**Finding the biaxial strain in the (0001) plane at which AlBPN (P3m1) reaches a target mean nearest-neighbour distance**

The task is to find the biaxial strain in the (0001) plane at which AlBPN (P3m1) has a mean nearest-neighbour distance of 1.785 Å, to within 0.002 Å. Calculations with PBE, performed in GPAW, provide the answer. The setup permits calculations at -2, -1, 0, +1 and +2 %, and no other values can be chosen.

The first run, at -2 %, gives 1.762 Å. Because the current value is too low and stretching a crystal usually moves its atoms apart, the setting is moved accordingly. The run at 0 % gives 1.777 Å. A straight line through the last two runs reaches the target at about +1.1 %. The nearest available setting is +1 %, which gives 1.785 Å. Since this is within the tolerance, the search is complete.

The table below lists all runs described above, in the order in which they were carried out.

| strain (%) | mean nearest-neighbour distance (Å) |
|---|---|
| -2 | 1.762 |
| 0 | 1.777 |
| 1 | 1.785 |